I look among 8 crystals that contain sulfur for one with a maximum zone-centre phonon frequency without LO shift of 253 cm⁻¹, within 8 cm⁻¹. Each candidate is calculated separately with PET-OMat-S in UPET. Before starting, I list the mean nearest-neighbour distance of the candidates, which earlier calculations have already provided.

| candidate | structure | mean nearest-neighbour distance (Å) |
|---|---|---|
| Cd3Hg3SeS5 | Cm | 2.59 |
| SrAg2SnS4 | C2/m | 2.68 |
| Pb6TeSe2S3 | P2/m | 3.07 |
| HfS2 | Fd-3m | 2.55 |
| LaFeSO2 | P4/mmm | 2.26 |
| CaCd2S3 | Cmmm | 2.61 |
| ZnSnSeS | P4/mmm | 2.78 |
| ScCuTeS | Pmm2 | 2.47 |

Among crystals that contain sulfur, earlier results show that a larger mean nearest-neighbour distance mostly comes with a lower maximum zone-centre phonon frequency without LO shift. So I use the mean nearest-neighbour distance to decide which candidate to try.

I begin the search with HfS2 and obtain 326 cm⁻¹. This is too high, so I take a crystal with a larger mean nearest-neighbour distance next: SrAg2SnS4, whose mean nearest-neighbour distance is 2.68 Å. It gives 252 cm⁻¹. This is the crystal I was looking for, so the search ends after two runs.